For CoPt2Rh (C2/m), we search for the thickness of a film with (010) faces that brings the net spin moment per atom to 0.89 μB. A result within 0.01 μB counts as a match. The method is PBEsol, and the program is VASP. The runs are limited to 4, 5.4, 6.7 and 8.1 Å.

At 4 Å, the first run gives 0.91 μB.
The search started at one end of the range, and the result was too high. That leaves only the settings on one side. I chose 6.7 Å for the next run. The result was 0.80 μB.
The target falls between the runs at 4 Å and 6.7 Å. The next run is at 5.4 Å, in between. It gives 0.89 μB.
So the target of 0.89 μB is met within the tolerance. It took three runs.